**Selection of a crystal by ionisation energy from films with (11-20) faces that contain oxygen**

The aim was to find which of 8 films with (11-20) faces that contain oxygen had an ionisation energy of 5.000 eV, within 0.200 eV. The ionisation energy was calculated for one candidate at a time with HSE06@PBE in GPAW. Structure relaxation had been done earlier with PBE.

The table below records the band gap of each candidate, taken from earlier calculations.

| candidate | crystal structure | film | band gap (eV) |
|---|---|---|---|
| LaAgO2(11-20) | R-3m | 5.8 Å | 3.478 |
| Li2NbSbO6(11-20) | R-3 | 10.4 Å | 3.934 |
| BaCO3(11-20) | R3m | 8.1 Å | 5.446 |
| CdMoSnO6(11-20) | P312 | 5.3 Å | 4.144 |
| MgZnO2(11-20) | R3m | 9.8 Å | 3.536 |
| Sr2SO(11-20) | R-3m | 5.9 Å | 2.527 |
| CsRbO(11-20) | – | 8 Å, Rb at the surface | 1.643 |
| LaYO3(11-20) | P3m1 | 5.7 Å | 3.833 |

The choice of candidates followed a trend seen in earlier results for films with (11-20) faces that contain oxygen: where the band gap was larger, the ionisation energy was mostly higher as well.

The first calculation, for MgZnO2(11-20), returned 7.011 eV.

Since the value exceeded the target, CsRbO(11-20) was chosen for its smaller band gap of 1.643 eV. Its result was 2.948 eV.

A straight line through the last two results put the target at a band gap of about 2.599 eV. Of the remaining candidates, Sr2SO(11-20) came nearest (2.527 eV) and gave 4.659 eV.

Too low. A larger band gap was sought, and LaAgO2(11-20), at 3.478 eV, gave 5.031 eV.

The match was found here, after four runs.